Which of 11 crystals that contain nitrogen has a density of 7.491 g/cm³, within 0.200 g/cm³? We calculate the density for one candidate at a time, using PBE+D3(BJ) in CP2K. Each candidate comes with a known mean atomic mass, as listed here.

```
candidate	mean atomic mass (u)
AgAu2N (P4/mmm)	129
In3AsPN (P3m1)	77
AlBN2 (Cm)	16
AlGa6As4N3 (R3m)	56
Sn2N (I4_1/amd)	84
Ga2PN (Cm)	46
Cu2AgN (P4/mmm)	62
MgZn3Si4N8 (P1)	28
LiGeNO (Pca2_1)	27
AgSe2N (Imm2)	70
AlPN2 (P-4m2)	21
```

A trend from earlier results guides the choice. Among crystals that contain nitrogen, those whose mean atomic mass is higher mostly have a density that is higher. The search opens with AgSe2N, whose density turns out to be 5.945 g/cm³. That is too low, so next we pick a crystal with a higher mean atomic mass: Sn2N, at 84 u. It gives 7.412 g/cm³. That is close enough to 7.491 g/cm³, and the search ends with this crystal.